## Setting biaxial strain in the (0001) plane to reach a chosen Fermi velocity in Ca2P (R-3m)

The aim is to find the biaxial strain in the (0001) plane at which Ca2P (R-3m) attains a Fermi velocity of 2.834 ×10⁵ m/s (tolerance 0.008 ×10⁵ m/s). Calculations with PBE+D3(BJ) in GPAW are used to answer this. The admissible settings are limited to -1.5, -1, -0.5 and 0 %.

The first run, at 0 %, gives 2.774 ×10⁵ m/s.

An extreme setting was used for the first run, and the resulting value fell short of the target. The remaining settings all lie on one side of it. Of these, -1 % came next and gave 2.882 ×10⁵ m/s.

From the last two runs, a linear estimate puts the target at approximately -0.56 %. The nearest setting that can be used is -0.5 %, which gives 2.830 ×10⁵ m/s.

This lies within the tolerance, and the search ends here.

The complete record of runs, in the order in which they were made, is as follows.

| strain (%) | mean Fermi velocity (×10⁵ m/s) |
|---|---|
| 0 | 2.774 |
| -1 | 2.882 |
| -0.5 | 2.830 |